The hunt through films that contain indium for a given ionisation energy

One by one, 11 films that contain indium can be calculated with PBE in CP2K. The question is which of them has an ionisation energy of 5.33 eV, within 0.06 eV. All geometries had first been relaxed with PBEsol, a different method from the one used here.

From earlier calculations, the band gap of each candidate is already known:

| candidate | crystal structure | film | band gap (eV) |
|---|---|---|---|
| AlInO3(10-10) | P6_3/mmc | 11.3 Å | 1.35 |
| ScAl3In2N6(10-10) | P31m | 14.8 Å | 1.72 |
| AlGa2In2As5(100) | Imm2 | 8.2 Å | 0.96 |
| In3SbAsP(010) | Imm2 | 4.4 Å | 1.01 |
| In2O3(100) | Pbcn | 12.0 Å | 1.00 |
| YIn2Cu3O6(010) | C2/m | 15.2 Å | 0.76 |
| AlIn3N4(11-20) | P3m1 | 5.1 Å | 0.50 |
| Al2In3P5(100) | I-4m2 | 8.1 Å | 1.23 |
| GaIn4As4P(010) | Imm2 | 6.3 Å | 0.18 |
| ScInN2(11-20) | R-3m | 9.8 Å | 0.53 |
| Sc3AlInN5(110) | I4mm | 4.5 Å | 0.73 |

Earlier results for films that contain indium show that those with a larger band gap mostly have a higher ionisation energy. This guides the choice of the next candidate. We begin with AlInO3(10-10). Its ionisation energy comes out as 5.67 eV. Since the result is too high, the search turns to In3SbAsP(010), whose band gap is smaller at 1.01 eV. Its result is 4.81 eV. If the last two results are joined by a straight line, the target falls at a band gap of roughly 1.22 eV. Of the remaining crystals, Al2In3P5(100) (1.23 eV) is nearest, and it yields 5.36 eV. That is close enough to the target to end the search, after three runs, with this crystal.